**Screening of cadmium-doped crystals for a given change in volume per atom**

This search looks for a change in volume per atom of 2.30 %, within 0.10 %, among 14 cadmium-doped crystals. Each candidate is calculated in turn with PET-MAD-S 1.6 in UPET. The table gives the distance to the site's neighbours of the candidates, taken from earlier calculations.

```
candidate   crystal structure                                                               defect  mean distance to neighbours (Å)
Zn6Te5S                    Cm                                           Cd-doped, cell of 36 atoms                           2.7916
LiZrSiP                P4/nmm                                           Cd-doped, cell of 32 atoms                           2.5995
InPd                     R-3m                                           Cd-doped, cell of 32 atoms                           2.9762
AlGaIn4Sb6                 Pm                                           Cd-doped, cell of 24 atoms                           2.7851
InPt5P                 P4/mmm                                           Cd-doped, cell of 28 atoms                           2.8645
ThAl2Au2               P4/nmm                                           Cd-doped, cell of 30 atoms                           2.6932
ScInPdPt                F-43m                                           Cd-doped, cell of 32 atoms                           2.8536
BaAl4                  I4/mmm  Cd-doped, −1.5% biaxial strain in the (001) plane, cell of 25 atoms                           2.7482
AlAgSe2            I2_12_12_1  Cd-doped, −1.5% biaxial strain in the (100) plane, cell of 32 atoms                           2.6795
NiSi2                fluorite                                           Cd-doped, cell of 48 atoms                           2.4911
Ag5HgSn2                   Pm                                           Cd-doped, cell of 32 atoms                           3.0034
Ti4O5                    I4/m                                           Cd-doped, cell of 36 atoms                           2.2318
PbTe                rock salt                                           Cd-doped, cell of 32 atoms                           3.1679
Ba2AlSbO6               Fm-3m                                           Cd-doped, cell of 40 atoms                           2.1436
```

Previous results on cadmium-doped crystals indicate that the change in volume per atom is mostly smaller where the distance to the site's neighbours is larger. The search relies on this trend.

We compute Cd-doped Zn6Te5S first and obtain 1.21 %. The result undershoots. A smaller distance to the site's neighbours should help, so we take Cd-doped LiZrSiP (2.5995 Å). It returns 1.53 %. The result is too low. We therefore pick a crystal with a smaller distance to the site's neighbours: Cd-doped NiSi2, at 2.4911 Å. It gives 1.19 %. Cd-doped NiSi2 does not follow the trend. Its result moves away from the target, so the distance to the site's neighbours is not the sole guide. The search goes on. Since the value is below the target, we try Cd-doped Ti4O5, with a smaller distance to the site's neighbours of 2.2318 Å. This gives 2.32 %. The target, 2.30 %, is thus met by this crystal. In total the search took four runs.